## Searching crystals of space group P31m for a wanted effective electron mass

The task is to pick, from 10 crystals of space group P31m, one with an effective electron mass of 0.30 mₑ, allowing 0.02 mₑ either way. The effective electron mass of each candidate is calculated with r2SCAN in the unnamed plane-wave code, one at a time.

The following table gives, for each candidate, the minimum direct gap found in earlier calculations.

```
candidate      minimum direct gap (eV)
Al5InP6                           2.57
Ga6PN5                            1.77
Al5InN6                           3.61
Be5CdTe6                          2.75
AlIn5N6                           0.61
ZnCd5SeS5                         1.58
K3As5O9                           3.55
Al3Ga2InP6                        2.08
Ca3Zn2CdSe3S3                     2.05
Al5InAs6                          2.01
```

Among crystals of space group P31m, earlier results show that the effective electron mass is mostly larger when the minimum direct gap is larger. This guided which candidate we tried. We begin the search with Ca3Zn2CdSe3S3 and obtain an effective electron mass of 0.18 mₑ. This is too low, so we next take a crystal with a larger minimum direct gap: Al5InP6, whose minimum direct gap is 2.57 eV. It gives 0.33 mₑ. The result is above the target. Following the rule of thumb, we turn to a smaller minimum direct gap and try Al3Ga2InP6 (2.08 eV), which gives 0.31 mₑ. This crystal fulfils the target of 0.30 mₑ. It is the one we were looking for, found after three runs.